Our aim was to find a candidate among 14 crystals that contain tin with a maximum zone-centre phonon frequency without LO shift within 20 cm⁻¹ of 97 cm⁻¹. The calculations were done one crystal at a time in GPAW 26.7.0 with PBE.

From earlier calculations we already know the mean nearest-neighbour distance for every candidate. These values are shown here:

| candidate | mean nearest-neighbour distance (Å) |
|---|---|
| SnSiO4 (F-43m) | 1.68 |
| SiGe2Sn (P-4m2) | 2.52 |
| TlSnF3 (cubic perovskite) | 2.55 |
| SnPbTe3 (R3m) | 3.05 |
| GeSnS2 (R3m) | 2.68 |
| Li2SnPb (Heusler) | 3.04 |
| LiPd2Sn (Heusler) | 2.75 |
| SnO2 (P4_2/mnm) | 2.08 |
| CsSnI2Cl (Pmmm) | 3.23 |
| Si3Sn (P-4m2) | 2.46 |
| SiSn (zinc blende) | 2.63 |
| Ba2SnPbO6 (Fm-3m) | 2.28 |
| Sn2SeS (R-3m) | 2.95 |
| ScAuSn (half-Heusler) | 2.82 |

Earlier results for crystals that contain tin show that those with a larger mean nearest-neighbour distance mostly have a lower maximum zone-centre phonon frequency without LO shift. We used this to guide which candidate to try.

For Li2SnPb, our first candidate, we get a maximum zone-centre phonon frequency without LO shift of 256 cm⁻¹.

Since this is too high, the next candidate should have a larger mean nearest-neighbour distance. We chose CsSnI2Cl (3.23 Å) and got 110 cm⁻¹.

This crystal fits the target of 97 cm⁻¹, and the search ends after two runs.